Finding the biaxial strain in the (0001) plane that gives CdS (wurtzite) the wanted maximum zone-centre phonon frequency without LO shift

The aim here is to find the biaxial strain in the (0001) plane at which CdS (wurtzite) has a maximum zone-centre phonon frequency without LO shift of 288.19 cm⁻¹, within 3.00 cm⁻¹. The calculations use CHGNet 0.3.0+D3(BJ) in the chgnet package. Keep in mind that results exist only at 0, +1, +2 and +3 %.

The first run, at +3 %, gives 227.65 cm⁻¹. At the end of the range, the first run gave a value that is too low. That leaves settings on one side only. Next is +2 %, which gives 239.46 cm⁻¹. Since the last step helped but not enough, we push on to +1 %, which gives 259.21 cm⁻¹. A linear estimate from the last two runs points to about −0.5 %. We use 0 %, the closest setting available, and get 287.84 cm⁻¹. That counts as a match for the target, and the search ends here after four runs.